Among 12 crystals of three elements, a crystal is sought whose minimum direct gap is 4.38 eV, to within 0.20 eV. For this purpose the minimum direct gap is calculated candidate by candidate with MS2 using GPAW 26.7.0. Relaxation of the crystal structures had been carried out with PBEsol before the present calculations were made. The candidates are listed below together with their mean atomic mass, which is already known.

```
candidate              mean atomic mass (u)
ZnCdTe2 (I-42d)                       108.2
ZrGeO4 (P4/nbm)                        38.0
PbZrO3 (I4/mcm)                        69.3
AlGaO3 (R-3)                           28.9
HfNiSi (half-Heusler)                  88.4
Ge2N2O (Cmc2_1)                        37.9
SiGeO4 (F-43m)                         27.5
NaInCl4 (R-3m)                         46.6
NaRhO2 (R-3m)                          39.5
ScInN2 (Pm)                            46.9
LuAl3O6 (R3)                           35.2
Cs2SiF6 (Fm-3m)                        45.3
```

For crystals of three elements, a higher mean atomic mass has mostly been found to go with a smaller minimum direct gap in earlier results, and the choice of the next candidate is guided accordingly. The calculation is first performed for HfNiSi, yielding a minimum direct gap of 1.21 eV. This result is too low, so a crystal with a lower mean atomic mass is taken next: ScInN2, with a mean atomic mass of 46.9 u. It gives 1.88 eV. Since the value falls short of the target, a candidate with a lower mean atomic mass is chosen, namely SiGeO4 (27.5 u). The calculation yields 4.38 eV. This crystal meets the target of 4.38 eV within the tolerance and is thus the one that was sought. The search required three runs.